In search of the right share of Mg replaced by Zn: the volume per atom of NaMgAs (P4/nmm)

At which share of Mg replaced by Zn does the volume per atom of NaMgAs (P4/nmm) come to 19.62 Å³, within 0.10 Å³? I tried to answer this with LDA calculations in GPAW 26.7.0. The settings available to me were limited to 0, 25, 50, 75 and 100 %.

I started at 0 % and got 21.79 Å³. At the edge of the available range, the first setting gives a value above the target. The search is thus restricted to one side. Setting 50 % is tried next and yields 20.21 Å³. By a straight line through the last two points, the target should lie around 69 %. At 75 %, the nearest setting, the result is 19.65 Å³. That result lies within the tolerance, so three runs were all it took.